Among 10 crystals of space group C2/m that contain sulfur, the aim is to find one with a band gap of 1.684 eV, within 0.070 eV, calculating one candidate at a time with PBEsol in GPAW 26.7.0. Listed in the following table is the formation energy of each candidate, as obtained in earlier calculations.

```json
[
  {"candidate": "SnPb4Te3S2", "formation energy (eV/atom)": -0.3797},
  {"candidate": "Sn5Se3S2", "formation energy (eV/atom)": -0.4473},
  {"candidate": "SnPb4Te4S", "formation energy (eV/atom)": -0.3718},
  {"candidate": "MgTi2Se2S2", "formation energy (eV/atom)": -1.3383},
  {"candidate": "ZnPb4Te3S2", "formation energy (eV/atom)": -0.3347},
  {"candidate": "YS2", "formation energy (eV/atom)": -1.8306},
  {"candidate": "Fe3S4", "formation energy (eV/atom)": -0.5719},
  {"candidate": "NaIn2AgS4", "formation energy (eV/atom)": -0.6300},
  {"candidate": "Ba3Nb4Pb3S16", "formation energy (eV/atom)": -1.0481},
  {"candidate": "NaLi2Y3S6", "formation energy (eV/atom)": -1.9130}
]
```

Within crystals of space group C2/m that contain sulfur, earlier results show that the band gap is mostly smaller where the formation energy is higher. This tendency guides the selection. First, SnPb4Te3S2 is calculated, giving a band gap of 0.000 eV. The result is too low, so the next candidate should have a lower formation energy: YS2, at -1.8306 eV/atom, which gives 1.697 eV. The tolerance is satisfied, which identifies this crystal as the one the search was looking for.